# Ga2O3 (C2/m): share of Ga replaced by Hg required for a target distance to the site's neighbours

We seek the share of Ga replaced by Hg at which the distance to the site's neighbours of Ga2O3 (C2/m) reaches 2.1365 Å within 0.0020 Å, using calculations with CHGNet 0.3.0 in the chgnet package. Calculations are available only at 0, 8.33, 12.5 and 25 %.

At 25 %, the first run yields 2.1675 Å.

The value from the first run, made at an extreme setting, exceeds the target. The search therefore moves to the settings on one side, starting with 8.33 %, which gives 2.1370 Å. This is within tolerance of the target, and the search ends.